**Control of density in EuPbS2 (R-3m) by biaxial strain in the (0001) plane**

In this example, runs with SevenNet-l3i5 in SevenNet are made at different settings of biaxial strain in the (0001) plane until the density of EuPbS2 (R-3m) lies within 0.020 g/cm³ of 6.868 g/cm³. Calculations are available only at the following settings: -4.5, -3, -1.5 and 0 %.

We begin at 0 %, which yields 6.602 g/cm³. The value so far is too low. Since stretching a crystal usually lowers its density, the next setting is -3 %, which gives 6.810 g/cm³. From a linear estimate based on the last two runs, the target should be reached at roughly -3.8 %. The nearest available setting is -4.5 %, so the next run is made there. It gives 6.924 g/cm³. No setting meets the target. The target of 6.868 g/cm³ lies between the results for -4.5 % and -3 %, which are neighbouring settings, but neither result is within the tolerance. The closest is -4.5 %, with 6.924 g/cm³. A straight line between the two results reaches 6.868 g/cm³ at about -3.8 %.